Goal: find the strain along [100] under uniaxial stress at which the mean nearest-neighbour distance of Al2Ga2BiAs3 (Pm) reaches 2.4984 Å, within 0.0005 Å. Calculations with PBE+D3(BJ) in VASP 6.6.1 answer this. Calculations are available at -1, -0.5, 0, +0.5 and +1 % and at no other settings.

The first run, at 0 %, gives 2.4938 Å.

Stretching a crystal usually moves its atoms apart. With the current value too low, that points to +1 %, which gives 2.4985 Å.

Close enough to 2.4984 Å, and the search stops here.